Among 10 point defects in crystals that contain hafnium, one with a defect formation energy of 1.7 eV within 0.2 eV is sought. Each candidate is calculated separately using PBE in the unnamed plane-wave code. For each candidate, the maximum shift of a host atom is already known from earlier calculations and is shown in the table.

\begin{tabular}{lrrr}
\hline
candidate & crystal structure & defect & max. shift of a host atom (Å) \\
\hline
HfNb2VC4 & R3m & C vacancy (next to 3 Hf and 3 Nb), cell of 31 atoms & 0.07 \\
ZrHfC2 & R-3m & Zr-on-Hf antisite, +1\% biaxial strain in the (0001) plane, cell of 32 atoms & 0.01 \\
ZrHf3O8 & I-42m & O vacancy (next to 1 Hf and 1 Zr), cell of 23 atoms & 0.29 \\
HfTaCr4N6 & P3m1 & Cr-on-Ta antisite, cell of 48 atoms & 0.10 \\
HfTi5W2C8 & C2/m & W vacancy, cell of 31 atoms & 0.06 \\
Hf5GeN8 & I-4 & Hf vacancy (site 1 of 2), cell of 27 atoms & 0.84 \\
Hf3NbC4 & R-3m & Nb-on-Hf antisite (site 1 of 2), cell of 32 atoms & 0.03 \\
Zr2Hf2N3 & R3m & N vacancy (next to 6 Zr), −0.8\% biaxial strain in the (0001) plane, cell of 27 atoms & 0.07 \\
ZrHfO4 & Pmmn & O vacancy (site 2 of 4), cell of 47 atoms & 0.11 \\
ZrHf5N6 & P-62m & Hf vacancy (site 2 of 2), cell of 35 atoms & 0.11 \\
\hline
\end{tabular}

For point defects in crystals that contain hafnium, earlier results indicate that the defect formation energy is mostly higher when the maximum shift of a host atom is larger. This rule guided the next choice. Starting with the O vacancy in ZrHfO4, the calculated defect formation energy is 5.7 eV. The result is too high, so a crystal with a smaller maximum shift of a host atom is chosen next: the Nb-on-Hf antisite in Hf3NbC4, with 0.03 Å. It gives 0.7 eV. A straight line through the last two results puts the target at a maximum shift of a host atom of about 0.05 Å. Of the crystals left, the W vacancy in HfTi5W2C8 comes nearest, at 0.06 Å, and gives 4.1 eV. Based on the results and the rule used to guide the search, the crystal sought should have a maximum shift of a host atom between 0.03 Å and 0.06 Å. None of the remaining candidates falls within these limits, so the search was stopped. The nearest value came from the Nb-on-Hf antisite in Hf3NbC4 (0.7 eV).